## Band gap across crystals of three elements: a targeted search

With PBE0@PBE in GPAW 26.7.0, 11 crystals of three elements are calculated one at a time until a band gap within 0.100 eV of 1.971 eV is found. The structures used here come from an earlier relaxation carried out with LDA.

For each candidate the mean atomic mass is known in advance. The table gives these values.

```
candidate	mean atomic mass (u)
Al2InP3 (P3m1)	43.6
K2SeO (P6_3mc)	43.3
HfSiO4 (Cmmm)	45.1
AlGa2P3 (Cm)	43.2
Li8SnO6 (P6_3cm)	18.0
NaTaO3 (cubic perovskite)	50.4
Al2InSb3 (P3m1)	89.0
ZnHgS2 (P3m1)	82.5
Sr3P2O8 (R-3m)	34.8
Ga3AlAs4 (Pm)	67.0
AlGa2N3 (P3m1)	34.7
```

Earlier work on crystals of three elements shows that a higher mean atomic mass is mostly found together with a smaller band gap, and this is used to direct the search.

The calculation of Al2InP3, as first candidate, yields 2.569 eV.

Since the value lies above the target, NaTaO3 is chosen for its higher mean atomic mass of 50.4 u. Its result is 4.806 eV.

For NaTaO3 the value moved in the wrong direction. The mean atomic mass is thus not the only factor, and further candidates are calculated. Since the value lies above the target, ZnHgS2 is chosen for its higher mean atomic mass of 82.5 u. Its result is 1.950 eV.

This crystal is therefore the one sought, and no further candidates are examined.